Which shear strain between [0001] and [11-20] gives AlAs (wurtzite) a minimum direct gap of 1.762 eV, to within 0.004 eV? Calculations with PBE in Elk 10.4.9 are used to find out. The crystal structures were relaxed beforehand with PBEsol. Consider only 0, +1.5, +3 and +4.5 %, since runs at any other setting are not possible here.

We begin at 0 % and obtain 1.774 eV.
The first value is too high, and it was obtained at an end of the range. Only one direction is left. Setting +3 % gives 1.731 eV.
A straight line through the last two runs reaches the target at about +0.8 %. The nearest available setting is +1.5 %, which gives 1.763 eV.
The tolerance is satisfied, and the search is complete.